Here we search for the biaxial strain in the (001) plane that gives CuSbS2 (Pnma) a minimum direct gap of 0.621 eV, within 0.010 eV, using PBE+D3(BJ) in GPAW 26.7.0. The crystal structures were relaxed beforehand with another method, PBE. Only the settings -0.8, 0, +0.8 and +1.6 % are available for runs.

The search begins at +0.8 %, which gives 0.695 eV.

This is above the target, but one point does not give a direction. A second run at +1.6 % gives 0.621 eV.

This meets the target within the tolerance, and the search ends.